Among 10 films with (10-10) faces, I looked for one with a work function of 3.286 eV to within 0.080 eV, running r2SCAN in VASP 6.6.1 on one candidate after the other. Here is the mean nearest-neighbour distance of each candidate, taken from earlier calculations:

```
candidate       crystal structure    film  mean nearest-neighbour distance (Å)
NbMo2(10-10)                P-3m1  15.5 Å                                2.663
HfAl2(10-10)             P6_3/mmc  13.5 Å                                2.721
HfNi2Sb(10-10)           P6_3/mmc  10.8 Å                                2.483
CaAs(10-10)                 P-62m  11.3 Å                                2.797
Ir(10-10)                     hcp   9.4 Å                                2.664
NiSe(10-10)             NiAs type  12.6 Å                                2.452
NiCuSb2(10-10)              P-3m1  14.0 Å                                2.541
HfN(10-10)              NiAs type  10.8 Å                                2.216
LaInPt(10-10)               P-62m  19.8 Å                                2.917
YGaPt(10-10)                P-62m  18.9 Å                                2.739
```

Earlier results for films with (10-10) faces show that those with a larger mean nearest-neighbour distance mostly have a smaller work function. That guides the choice of the next candidate. First up is NbMo2(10-10). Its work function comes out at 3.954 eV. Too high. The next candidate is CaAs(10-10), whose mean nearest-neighbour distance is larger at 2.797 Å, and it gives 3.210 eV. This is close enough to 3.286 eV, and the search ends here after two runs.